# Target lattice parameter c of TaC (rock salt): scan over share of Ta replaced by Ti

We searched for the share of Ta replaced by Ti that brought the lattice parameter c of TaC (rock salt) to 4.3440 Å, within 0.0080 Å, using PBEsol calculations in VASP. Runs could be carried out only at 0, 33.3, 66.7 and 100 %.

The search began with a run at 0 % and a result of 4.4458 Å. The first result, obtained at the end of the available range, was too high. Only one direction was left to search, and 33.3 % was tried next. It gave 4.3957 Å. From the last two runs, a linear estimate placed the target near 68 %. We used the closest available setting, 66.7 %, and obtained 4.3477 Å. That result was close enough to 4.3440 Å, so the search stopped after three runs.